**Maximum zone-centre phonon frequency without LO shift of crystals of space group I4/mmm: search for a target value**

Among 13 crystals of space group I4/mmm, one with a maximum zone-centre phonon frequency without LO shift of 121 cm⁻¹, to within 20 cm⁻¹, is sought. Each candidate is calculated in turn with SevenNet-l3i5 in SevenNet.

The table lists the volume per atom of each candidate from earlier calculations.

\begin{tabular}{lr}
\hline
candidate & volume per atom (Å³) \\
\hline
Li2MgNb2O7 & 12.051 \\
Mg2InPO2 & 14.898 \\
Mg5Zn2O7 & 9.816 \\
In4Cu & 23.831 \\
ZnGa2Ir2 & 16.457 \\
Sr4P2O & 26.782 \\
Ca3Zr2O7 & 14.651 \\
NbPt8 & 15.938 \\
Al2Cu & 14.492 \\
MgSc2O4 & 11.260 \\
Co2Cu & 11.398 \\
TiSn2N2O & 13.746 \\
Mg3In2O5F2 & 13.518 \\
\hline
\end{tabular}

Earlier data on crystals of space group I4/mmm show that the maximum zone-centre phonon frequency without LO shift is mostly lower where the volume per atom is larger. This holds for crystals of space group I4/mmm and directs the search. The search starts with Mg3In2O5F2, which gives 700 cm⁻¹. Since the value is above the target, In4Cu is chosen for its larger volume per atom of 23.831 Å³. Its result is 114 cm⁻¹. This is the crystal that was looked for, and the search ends.